Screening crystals of space group P4/mmm for a given maximum zone-centre phonon frequency without LO shift

I search 15 crystals of space group P4/mmm for a maximum zone-centre phonon frequency without LO shift of 148 cm⁻¹ ± 9 cm⁻¹, calculating one candidate after another with PET-OMat-S in UPET. The table shows the mean atomic mass, which is known for all candidates.

```
candidate,mean atomic mass (u)
Al3NiAg2,59.23
Al3Ni2Ag,51.03
Al4Ni2AgRh,54.51
Pt4SiGe,146.84
TiTaIr2,153.31
TiIn,81.34
MnAl2Ag,54.19
LuCd2Pt,148.72
Al4AgPd,53.70
CsCu4As3,76.48
PtGeTeSe,118.57
Ga2Cu,67.66
Mn3Fe2Ni5,57.00
FeNi6Pd,64.30
Sr2NbAlO6,39.11
```

Within crystals of space group P4/mmm, earlier results link a higher mean atomic mass to a lower maximum zone-centre phonon frequency without LO shift in most cases. I let this steer the search. First, CsCu4As3: 210 cm⁻¹. The result is above the target. Next is TiIn, whose mean atomic mass is higher at 81.34 u. It gives 228 cm⁻¹. Contrary to the rule of thumb, the result for TiIn drifted away from the target. The mean atomic mass is not the only factor. Since the value is too high, we move to a crystal with a higher mean atomic mass, namely PtGeTeSe at 118.57 u. Its result is 150 cm⁻¹. It matches the target of 148 cm⁻¹, and I stop after three runs.